For W3MoTe4Se4 (Pm), the aim is a mean nearest-neighbour distance of 2.4469 Å within 0.0070 Å. The share of Te replaced by S is varied, and each setting is calculated with PBE+D3(BJ) in GPAW 26.7.0. We were able to run the calculations at 0, 25, 50, 75 and 100 %, and at no other settings.

A first calculation at 25 % gives a value of 2.5478 Å.
Because the value lies above the target and the direction is not yet known, we add a run at 50 %. It yields 2.5011 Å.
From a straight line through the latest two values, the target falls at roughly 79 %. Running the nearest setting, 75 %, gives 2.4722 Å.
Based on a linear estimate through the last two runs, the target should lie at about 97 %. At 100 %, the nearest available setting, the result is 2.4458 Å.
The result is close enough to the target of 2.4469 Å, and the search stops after four runs.